Here the question is which of 11 crystals of space group C2/m has a Fermi velocity of 3.593 ×10⁵ m/s, within 0.300 ×10⁵ m/s. To answer it, I calculate the Fermi velocity with PBEsol in VASP, one crystal at a time.

Earlier calculations give the volume per atom of each candidate, listed in the table below.

| candidate | volume per atom (Å³) |
|---|---|
| InSb | 26.164 |
| CoCu | 10.859 |
| MnCoNi2 | 10.729 |
| CoAgAu2 | 15.478 |
| FeNiRu2 | 12.139 |
| GaInSbP | 21.330 |
| Co2CuRu | 11.398 |
| ZrNbRe2 | 16.423 |
| ZnCuS2 | 16.137 |
| Cu2AgPt | 13.827 |
| Cu3Ir | 12.214 |

Within crystals of space group C2/m, the earlier data show that a larger volume per atom usually means a higher Fermi velocity. This guides which crystal I look at next.

The first candidate is InSb. Its Fermi velocity comes out as 11.761 ×10⁵ m/s. To bring the value down, I go to a crystal with a smaller volume per atom: Cu2AgPt (13.827 Å³). It gives 7.047 ×10⁵ m/s. The result lies above the target. Next I take MnCoNi2, with a smaller volume per atom of 10.729 Å³, and obtain 2.402 ×10⁵ m/s. The linear estimate from the last two results is a volume per atom of about 11.523 Å³. Among the remaining crystals, Co2CuRu with 11.398 Å³ is nearest, and its result is 2.116 ×10⁵ m/s. Contrary to the rule of thumb, Co2CuRu takes the value further from the target. Evidently the volume per atom does not decide everything, and I continue. Since the value is too low, I choose a crystal with a larger volume per atom, namely Cu3Ir at 12.214 Å³. Its result is 3.766 ×10⁵ m/s. After five runs, Cu3Ir gives 3.766 ×10⁵ m/s and so meets the target.